Which of the crystals that contain lanthanum has the wanted elastic constant C44

r2SCAN+D3(BJ)-ATM calculations in the unnamed code are run one candidate at a time to find which of 8 crystals that contain lanthanum has an elastic constant C44 of 62.9 GPa, within 0.9 GPa. Earlier calculations give the formation energy for each candidate, as listed below.

```
candidate   structure  formation energy (eV/atom)
LaSc2BiO6          R3                      -3.216
LaTaSi2O8       I-4m2                      -3.108
KLaHf2O6       P4/mmm                      -3.580
LaLuSc2O6          R3                      -3.845
LaTaGe2O8       I-4m2                      -2.507
La2YAl3O9       P-3m1                      -3.627
La3Te2S        I4/mmm                      -2.017
LaTaSiGeO8      I-4m2                      -2.819
```

For crystals that contain lanthanum, earlier results indicate that the elastic constant C44 is mostly lower where the formation energy is higher, which informs the choice of candidate.

1. La3Te2S is the first candidate. Its elastic constant C44 is 17.5 GPa.
2. Since the result is too low, LaTaSi2O8 is chosen for its lower formation energy (-3.108 eV/atom). It gives 62.8 GPa.

That value lies within the tolerance, and the search among crystals ends here after two runs.